This section looks for one among 11 crystals that contain silicon with a mean nearest-neighbour distance of 2.3901 Å, within 0.0300 Å. Candidates are calculated one at a time with LAK in VASP 6.6.1.

The table below lists the mean atomic mass of each candidate. These values are already known.

```
candidate  structure  mean atomic mass (u)
TiSi2           Fddd                    35
Ti2SiGe3        P2/c                    57
CoPdSi4       P4/mmm                    46
W4Si5Ge3          Cm                    91
HfSi3O8         C2/m                    33
TiNbSi2         R-3m                    49
TiCrSiC3        P3m1                    27
Si3GeO8         C2/m                    24
ZrSiO4         F-43m                    31
NbWSi3Ge          Cm                    72
Si3SnC4        P-43m                    31
```

Earlier results for crystals that contain silicon show that those with a higher mean atomic mass mostly have a larger mean nearest-neighbour distance. This guides the choice.

The search begins with Ti2SiGe3, which gives 2.6197 Å. The value is too high. So the search moves to a lower mean atomic mass. The next candidate is CoPdSi4 (46 u), which gives 2.3499 Å. On a straight line through the last two points, the target lies at a mean atomic mass of about 48 u. TiNbSi2, with 49 u, is nearest among those left. Its result is 2.5621 Å. The wanted mean atomic mass lies between 46 u and 49 u, judging by the results and the rule that guided the search. No untried candidate falls in this range. The search therefore ends here, after three runs. The closest value was 2.3499 Å, for CoPdSi4.